At what pressure does the mean nearest-neighbour distance of Y2Sc3AlN6 (C2/m) reach 2.1842 Å, within 0.0030 Å? We answer this with calculations using MACE-MPA-0 in MACE 0.3.16. Only the following settings are available for runs: 0, 5, 10 and 15 GPa.

A first calculation at 5 GPa yields 2.2003 Å. At this stage the value is too high. Physics helps with the next step: pressure usually brings the atoms closer together. We therefore choose 15 GPa, which gives 2.1689 Å. From a straight line through the last two points we estimate 10.1 GPa. The closest setting available is 10 GPa, giving 2.1837 Å. This result is close enough to the target of 2.1842 Å, and we stop here after three runs.